Find the share of Al replaced by B at which Al6P5N (P31m) has a volume per atom of 11.629 Å³, within 0.400 Å³. The runs use PET-MAD-S 1.6 in UPET. Runs are possible only at 0, 33.3, 66.7, 83.3 and 100 %.

We begin at 100 % and obtain 10.625 Å³. The first run, at an end of the range, falls short, so the remaining candidates all lie on one side of it. The next, 66.7 %, yields 12.792 Å³. A straight line through the last two runs reaches the target at about 85 %. The nearest available setting is 83.3 %, which gives 11.781 Å³. This is within the tolerance, and the search stops here, after three runs.

The table below collects each run in turn, from first to last.

| share replaced (%) | volume per atom (Å³) |
|---|---|
| 100 | 10.625 |
| 66.7 | 12.792 |
| 83.3 | 11.781 |